### Ge2TeS (Pm): the biaxial strain in the (001) plane needed for a target strain normal to the plane

The aim is the biaxial strain in the (001) plane at which the strain normal to the plane of Ge2TeS (Pm) comes to 0.152 %, within 0.010 %. The runs use PET-OMat-S in UPET 0.3.1. No setting other than -1.6, -0.8, +0.8 and +1.6 % can be run.

A first calculation at +0.8 % returns 0.120 %. One run cannot show the direction for a value below the target. A run at -0.8 % is added and gives -0.253 %. The direction was wrong. At +1.6 %, on the other side, the value is 0.146 %. That result meets the target of 0.152 % within the tolerance. The search stops after three runs.